Problem: which of 9 films with (11-20) faces has a surface energy of 0.40 J/m² within 0.06 J/m²? The surface energy is calculated one candidate at a time with PET-OMAD-S in UPET. The table lists the mean nearest-neighbour distance of each candidate as obtained in earlier calculations.

| candidate | crystal structure | film | mean nearest-neighbour distance (Å) |
|---|---|---|---|
| ZnSnTeSe(11-20) | R3m | 8.1 Å | 2.5544 |
| Hg2AsI(11-20) | R3m | 9.0 Å | 2.5920 |
| InCuO2(11-20) | R3m | 5.2 Å | 1.9250 |
| Al2CS(11-20) | R3m | 6.9 Å | 1.9929 |
| AlB3As2P2(11-20) | R3m | 3.4 Å | 1.9529 |
| CoPdO2(11-20) | R-3m | 4.2 Å | 1.8552 |
| SrCuP(11-20) | P6_3/mmc | 8.3 Å | 2.4844 |
| Ca2SbCl(11-20) | P3m1 | 6.9 Å | 2.7934 |
| HfTaN2(11-20) | P-6m2 | 4.5 Å | 2.0470 |

Among films with (11-20) faces, a larger mean nearest-neighbour distance has in earlier results mostly gone with a lower surface energy. The choice of candidates follows this rule. Starting with Al2CS(11-20), the calculated surface energy is 1.26 J/m². Since the value lies above the target, ZnSnTeSe(11-20) is chosen for its larger mean nearest-neighbour distance of 2.5544 Å. It yields 0.16 J/m². A linear estimate gives about 2.4319 Å for the mean nearest-neighbour distance required. Among the candidates not yet calculated, SrCuP(11-20) is closest at 2.4844 Å. Its result is 1.00 J/m². For the target of 0.40 J/m², the results so far and the search rule place the mean nearest-neighbour distance of the wanted crystal between 2.4844 Å and 2.5544 Å. None of the untried candidates falls within these bounds. The nearest value found was 0.16 J/m², for ZnSnTeSe(11-20).